## Selecting a crystal with a target surface energy from films with (100) faces that contain carbon

We searched 12 films with (100) faces that contain carbon for a crystal whose surface energy equals 0.481 J/m² to within 0.100 J/m², calculating one candidate at a time with PBEsol in Quantum ESPRESSO.

The table below gives the mean nearest-neighbour distance for each candidate, as obtained in previous calculations.

```
candidate        crystal structure    film  mean nearest-neighbour distance (Å)
Zr4CN(100)                    Cmmm   7.6 Å                                 2.24
Li2CN2(100)                 I4/mmm   3.7 Å                                 1.53
Si2GeC(100)                  P-4m2   5.2 Å                                 2.06
Sr2CN2Cl2(100)                C2/m   9.5 Å                                 2.03
Ta5MoC6(100)                  C2/m   4.7 Å                                 2.15
LaBC(100)                     I4mm   8.0 Å                                 1.84
Zr5CN4(100)                   C2/m  14.0 Å                                 2.20
Nb2C(100)                     Pnma   5.4 Å                                 2.11
Nb3CN2(100)                   C2/m   4.7 Å                                 2.09
Si4Ge2SnC3(100)              I-4m2   5.2 Å                                 1.98
KLaC2O6(100)                Pmn2_1   7.7 Å                                 1.52
Ti2CN(100)                    Pmmn   9.0 Å                                 2.03
```

Candidates were selected using the trend found earlier for films with (100) faces that contain carbon: a larger mean nearest-neighbour distance mostly came with a higher surface energy. For Zr5CN4(100), the first crystal calculated, the result was 2.841 J/m². The result was too high, so a crystal with a smaller mean nearest-neighbour distance was chosen next: LaBC(100), with a mean nearest-neighbour distance of 1.84 Å. It gave 0.530 J/m². This crystal was therefore the one sought, and the search ended.